This workflow looks for the strain along [100] under uniaxial stress that brings the band gap of LaYSc2O6 (Cm) to 3.809 eV, allowing a deviation of 0.006 eV, and answers the question with r2SCAN calculations in VASP. No runs can be made between the listed settings, which are 0, +0.75, +1.5 and +2.25 %.

At 0 %, the starting point, the result is 3.727 eV.

With the starting setting at the edge of what is available and its result below the target, the search can only proceed in one direction. It moves to +1.5 %, where the calculation returns 3.807 eV.

This result lies within the tolerance around the target of 3.809 eV, so the search stops here after two runs.